Search for a target lattice parameter a among crystals of space group P4/nmm that contain tin

Which of 13 crystals of space group P4/nmm that contain tin has a lattice parameter a of 4.0908 Å, within 0.0300 Å? To answer this, the lattice parameter a is computed for each candidate in turn, with r2SCAN in VASP 6.6.1. The table below lists each candidate together with its mean atomic mass, which is already known.

| candidate | mean atomic mass (u) |
|---|---|
| MgSnP | 58.00 |
| SrMnSn | 87.09 |
| Sn2TeSe | 111.00 |
| SnClF | 57.72 |
| NiAg2Sn | 98.29 |
| Sn2SeS | 87.11 |
| MgSnO2 | 43.75 |
| SnPbSe2 | 120.96 |
| SrSnP | 79.10 |
| Al6AuSn | 59.70 |
| SiSnSe | 75.26 |
| LiSnP | 52.21 |
| InAuSn | 143.50 |

Previous results for crystals of space group P4/nmm that contain tin show mean atomic mass and lattice parameter a rising together in most cases, those with a higher mean atomic mass having a larger lattice parameter a. This was used to direct the search.

The first candidate is MgSnO2, with a calculated lattice parameter a of 3.8684 Å. The result lies below the target, so Al6AuSn, whose mean atomic mass is higher at 59.70 u, is calculated next. It yields 4.1096 Å. As the result lies within the tolerance, the search ended with this crystal.